For Sr2NbRuO6 (P4/mmm), I searched for the biaxial strain in the (001) plane that gives a mean nearest-neighbour distance of 2.124 Å within 0.002 Å, using MACE-MPA-0 in MACE. There are no runs outside -4.5, -3, -1.5 and 0 %, so intermediate settings cannot be checked.

The initial calculation at 0 % gives 2.150 Å. The last value is too high, and stretching a crystal usually moves its atoms apart. The next setting is therefore -1.5 %, with a result of 2.138 Å. A straight-line estimate through the last two runs gives about -3.2 %. Running the nearest setting, -3 %, yields 2.123 Å. This meets the target within the tolerance. Total: three runs.